## Finding the pressure that gives Sb2Te3 (R-3m) a target maximum zone-centre phonon frequency without LO shift

This page tracks a search for the pressure that brings the maximum zone-centre phonon frequency without LO shift of Sb2Te3 (R-3m) to 172.31 cm⁻¹ within 1.00 cm⁻¹, with each run done in VASP at the PBE+D3(BJ) level. Only the settings 0, 2, 4 and 8 GPa are available for runs, so the search is limited to these.

The search begins at 0 GPa, where the value is 167.69 cm⁻¹.

Since the extreme setting we began with gave a value that was too low, the search could only proceed in one direction. Running 2 GPa next gave 172.38 cm⁻¹. At 2 GPa we obtain 172.38 cm⁻¹, close enough to 172.31 cm⁻¹, and the search stops after two runs.